At what strain along [100] under uniaxial stress is the volume per atom of HfTiB2 (Pmc2_1) equal to 11.660 Å³, within 0.020 Å³? We settle this with PBEsol calculations in VASP. Calculations can be done at -2, -1, 0, +1 and +2 % and at no other settings.

A first run at 0 % comes out at 11.585 Å³.

So far the result is too low. We know that stretching a crystal usually gives it more volume. That points us to +1 %, and this run gives 11.663 Å³.

This lands close enough to 11.660 Å³, and we stop.